Density of crystals of three elements: search for a target value

The task is to find which of 13 crystals of three elements has a density of 7.703 g/cm³, within 0.200 g/cm³. The density is calculated for one candidate at a time with rev-vdW-DF2 in VASP. The following table lists the candidates with their mean atomic masses, which are known beforehand.

| candidate | structure | mean atomic mass (u) |
|---|---|---|
| InCuSn | I4mm | 99 |
| ZrSi3C4 | Pmm2 | 28 |
| Co3BrCl5 | Cm | 48 |
| Al4CuPt | P4/mmm | 61 |
| MoTeS | P-6m2 | 85 |
| TaPtTe5 | Cmcm | 145 |
| TiSO | P3m1 | 32 |
| Hg2TeSe | R3m | 152 |
| Sb2Te2Se | P-1 | 116 |
| HfPdTe4 | P2/m | 133 |
| TaPtS4 | P2/m | 84 |
| PtMoSe4 | C2/m | 101 |
| NbSnS4 | P-3m1 | 57 |

Among crystals of three elements, a higher mean atomic mass has mostly been found together with a higher density in earlier results. This trend is used to select candidates.

TaPtS4 is calculated first and gives 7.069 g/cm³.

Since the value is below the target, InCuSn is chosen next for its higher mean atomic mass of 99 u. It yields 7.816 g/cm³.

With this result the target of 7.703 g/cm³ is met. This is the crystal sought.